**Finding the biaxial strain in the (001) plane that gives CrWO6 (P4/mmm) a wanted density**

Here we search for the biaxial strain in the (001) plane that gives CrWO6 (P4/mmm) a density of 5.528 g/cm³, within 0.010 g/cm³, using PBE in Quantum ESPRESSO. Keep in mind that runs can be done at -3, -2, -1 and 0 % and nowhere in between.

At 0 %, the first result is 5.332 g/cm³.

The current value is too low. Since stretching a crystal usually lowers its density, we choose -2 %, and the result is 5.527 g/cm³.

The result is within the tolerance, so no more runs are needed. The search took two runs.